Pressure required for a given change in volume per atom in ZnCuSn2O4 (P4mm)

Task: find the pressure at which ZnCuSn2O4 (P4mm) has a change in volume per atom of -2.316 % (tolerance 0.100 %). Calculations are run with r2SCAN+D3(BJ) in VASP. No settings other than 0.5, 1, 1.5 and 2 GPa can be run.

At 2 GPa, -3.943 % is obtained.
With the first value too low and the first setting already at the edge of the range, all remaining candidates lie on one side. The run at 1 GPa followed, giving -2.288 %.
This meets the target: 1 GPa, with -2.288 %, after two runs.